I used PET-MAD-S 1.6 in UPET 0.3.1 to find which of 11 crystals that contain titanium reaches a transverse speed of sound of 5.1 km/s. The tolerance was 0.1 km/s, and each run covered one candidate. Here is the volume per atom of each candidate, taken from earlier calculations.

```
candidate         volume per atom (Å³)
TiO2 (rutile)                   10.399
HfTiMo2N4 (P2/m)                10.442
TiWSiC (R3m)                    12.883
TiTaGe2 (P4mm)                  16.602
Zr2Ti2CN3 (R-3m)                11.057
HfTiSiGe (Pm)                   16.488
HfTiMo2S8 (C2/m)                19.451
HfTi3Si2Ge2 (Pm)                15.968
TiMoN2 (Pmm2)                    9.823
Ti2NbCN2 (Imm2)                 10.243
Hf2TiSi3 (P-3m1)                17.882
```

For crystals that contain titanium, earlier results link the two properties in opposite directions. Those with a larger volume per atom mostly have a lower transverse speed of sound. I picked candidates on that basis.

1. I started with Hf2TiSi3, which gives 2.5 km/s.
2. That is too low. So the next candidate has a smaller volume per atom: TiMoN2, at 9.823 Å³. It gives 5.1 km/s.

This is the one. The search among the crystals stops here.